ZrTiSe4 (single layer): adjusting the share of Se replaced by Te to match a given work function

Here is a search problem. For ZrTiSe4 (single layer), at which share of Se replaced by Te does the work function come to 5.17 eV within 0.02 eV? The runs use r2SCAN+SOC in the unnamed code. A relaxation with PBE provided the crystal structures for these calculations. Only the settings 0, 25, 50, 75 and 100 % are open to us, so we work with these.

At 100 %, the first calculation gives 4.92 eV. We began at one end of the range and got a value below the target. The search can only continue in one direction now. Trying 50 % gives 5.12 eV. Since the last change went the right way but not far enough, the next setting is 0 %. It gives 5.46 eV. The target lies between the results at 0 % and 50 %, so we try 25 %, which lies between them. It gives 5.17 eV. This is within the tolerance, so the search ends here.